Which of 9 crystals of space group P4/m has a volume per atom of 12.05 Å³, within 0.40 Å³? The volume per atom is calculated with PET-OMat-S in UPET, one candidate at a time. For each candidate, the mean atomic mass is already available:

```
candidate  mean atomic mass (u)
MgZr11Si8                 62.62
Al5CoRh4                  60.55
MgTi11Si8                 38.78
NbSbTe8                  123.55
Li2NbVSe6                 63.16
Li2TaNbO6                 38.37
HfTi5Si4                  53.02
MgHf11Si8                110.62
Fe5Co4Pd                  62.14
```

Previous results for crystals of space group P4/m suggest a link: a higher mean atomic mass mostly comes with a larger volume per atom. The choice of candidates follows this.

The search starts with NbSbTe8, which gives 32.78 Å³.

The result is above the target. A crystal with a lower mean atomic mass is next, Li2TaNbO6 at 38.37 u, and it gives 11.70 Å³.

Li2TaNbO6 meets the target with 11.70 Å³, after two runs.